The question addressed here is which of 9 crystals of space group I-4m2 reaches a minimum direct gap of 2.4 eV, allowing a deviation of 0.1 eV. Candidates were calculated singly with revPBE in SIESTA. The mean nearest-neighbour distance of each candidate is known from earlier calculations and is listed in the table below.

| candidate | mean nearest-neighbour distance (Å) |
|---|---|
| YTaO4 | 2.0345 |
| LaTaGe2O8 | 1.8835 |
| Zr2SiPbO8 | 1.9202 |
| Al5Sb3As2 | 2.6229 |
| LaTaSi2O8 | 1.7637 |
| Hf2SiPbO8 | 1.9165 |
| HfTiO4 | 2.0079 |
| LaTi2TaO8 | 1.9036 |
| Al5As2P3 | 2.4364 |

Among crystals of space group I-4m2, a larger mean nearest-neighbour distance has in earlier results mostly gone together with a smaller minimum direct gap, and the search makes use of this.

1. A first calculation on LaTaSi2O8 yields 3.0 eV.
2. The value lies above the target. HfTiO4, whose mean nearest-neighbour distance is larger at 2.0079 Å, is therefore calculated next and gives 2.4 eV.

Since the value is within the tolerance, this crystal is identified as the one sought, and no further candidates need to be examined.